For LiNbO3 (R3c), the pressure is sought at which the mean nearest-neighbour distance equals 1.8945 Å, with a tolerance of 0.0020 Å. The values are obtained from calculations with PBEsol in Quantum ESPRESSO. Only the settings 0, 4, 8 and 16 GPa are accessible to calculation.

At 0 GPa, the first run produces a value of 1.9169 Å. The result so far is too high. The relation that pressure usually brings the atoms closer together determines the side on which the search continues, and the calculation at 8 GPa yields 1.8948 Å. With this result the target of 1.8945 Å is met within the tolerance, and the search is complete.